## Screening films that contain thorium for a specified surface energy

Among 9 films that contain thorium, one with a surface energy of 1.077 J/m², within 0.020 J/m², was to be found. Candidates were calculated one at a time with r2SCAN in VASP.

From earlier calculations, the following values of mean nearest-neighbour distance are available for the candidates:

| candidate | crystal structure | film | mean nearest-neighbour distance (Å) |
|---|---|---|---|
| ThSO(100) | P4/nmm | 7.9 Å | 2.484 |
| Th3Y(111) | Cu3Au type | 8.6 Å | 3.494 |
| ThSb(001) | rock salt | 12.6 Å | 3.157 |
| ThS(110) | rock salt | 10.0 Å | 2.830 |
| ThN(001) | rock salt | 7.7 Å | 2.522 |
| ThSeO(100) | P4/nmm | 10.0 Å | 2.565 |
| ThSb2(100) | P4/nmm | 10.9 Å | 3.117 |
| ThAl2(11-20) | P6/mmm | 8.8 Å | 2.799 |
| ThTl3(111) | Cu3Au type | 8.2 Å | 3.279 |

Earlier results for films that contain thorium show that those with a larger mean nearest-neighbour distance mostly have a lower surface energy, and this was used to guide the choice of candidates. For ThSeO(100), the first candidate, the surface energy came out as 1.143 J/m². To bring the result down, ThAl2(11-20) was taken next, as its mean nearest-neighbour distance of 2.799 Å is larger. It gave 1.555 J/m². The rule of thumb did not hold for ThAl2(11-20): its result lies further from the target. So more than the mean nearest-neighbour distance counts, and further candidates were calculated. To bring the result down, ThTl3(111) was taken next, as its mean nearest-neighbour distance of 3.279 Å is larger. It gave 0.756 J/m². By a linear estimate through the last two results, the target lies at a mean nearest-neighbour distance of about 3.086 Å. Among the remaining candidates, ThSb2(100) is closest, at 3.117 Å, and gave 1.073 J/m². The tolerance is met, so this is the crystal that was being looked for.